Finding the strain along [1-100] under uniaxial stress that gives AlN (wurtzite) a chosen minimum direct gap

The question is which strain along [1-100] under uniaxial stress brings the minimum direct gap of AlN (wurtzite) to 4.87 eV within 0.01 eV. It is answered by runs with r2SCAN in GPAW. Before these calculations, all crystal structures had been relaxed with PBEsol. Runs are possible only at -0.5, 0, +0.5 and +1 %.

The search begins at 0 %, which gives 4.91 eV. The result lies above the target. The direction is not yet known from a single run. A second run at -0.5 % gives 4.94 eV.

The linear estimate from the last two runs is about +0.67 %. The next run uses the nearest available setting, +0.5 %, and gives 4.87 eV. This lies within the tolerance. The search ends after three runs.